Which of 9 crystals that contain hafnium has a maximum zone-centre phonon frequency without LO shift of 461 cm⁻¹, within 10 cm⁻¹, is examined here with vdW-DF in SIESTA, the maximum zone-centre phonon frequency without LO shift being calculated for one candidate at a time.

As a starting point, the mean nearest-neighbour distance of each candidate, as determined in earlier calculations, is shown below.

\begin{tabular}{lrr}
\hline
candidate & structure & mean nearest-neighbour distance (Å) \\
\hline
HfO2 & I4\_1/amd & 2.085 \\
HfS2 & Pca2\_1 & 2.554 \\
HfTaC2 & P-4m2 & 2.130 \\
HfSnO4 & Cmmm & 2.115 \\
Zr3HfS8 & P-4m2 & 2.563 \\
Zr3HfO8 & P-4m2 & 2.087 \\
HfNbC2 & P4/mmm & 2.296 \\
HfN & rock salt & 2.297 \\
SrHfO3 & I4/mcm & 2.218 \\
\hline
\end{tabular}

Earlier results for crystals that contain hafnium show that those with a larger mean nearest-neighbour distance mostly have a lower maximum zone-centre phonon frequency without LO shift. This trend was used to guide the choice of candidates.

For SrHfO3, the first crystal calculated, the maximum zone-centre phonon frequency without LO shift comes out as 786 cm⁻¹. The value is too high, and HfS2, having a larger mean nearest-neighbour distance of 2.554 Å, is therefore examined. It gives 372 cm⁻¹. The value is too low, and HfN, having a smaller mean nearest-neighbour distance of 2.297 Å, is therefore examined. It gives 464 cm⁻¹. This crystal is therefore the one that was sought, and the search was concluded after three runs.